## Finding the strain along [1-100] under uniaxial stress that gives Si5SnC6 (P3m1) a chosen mean nearest-neighbour distance

This search looks for the strain along [1-100] under uniaxial stress at which the mean nearest-neighbour distance of Si5SnC6 (P3m1) equals 1.9251 Å, to within 0.0008 Å. All runs are done with GFN1-xTB in tblite. The available settings are -3, -2, -1 and 0 %, and no others can be run.

Starting at 0 %, the calculation gives 1.9344 Å.
The current result is too high, and stretching a crystal usually moves its atoms apart. The search therefore continues with -1 %, which gives 1.9303 Å.
A straight line through the last two runs reaches the target at about -2.3 %. The nearest available setting is -2 %, which gives 1.9250 Å.
This is within the tolerance, and the search ends after three runs.